It is asked at which biaxial strain in the (001) plane the band gap of Lu2Si2O7 (C2/m) reaches 5.027 eV, within 0.020 eV. The question is answered by calculations with SCAN in VASP. The geometries had been obtained in advance by relaxation with PBE. The settings open to calculation are restricted to 0, +1, +2 and +3 %.

At 0 %, the first run yields 5.269 eV. The first run was made at the outermost setting available, and the value it gave lies above the target. Only settings on one side therefore remain, and the next run is made at +2 %, which gives 5.023 eV. With 5.023 eV at +2 %, the target is met, and no further runs are needed.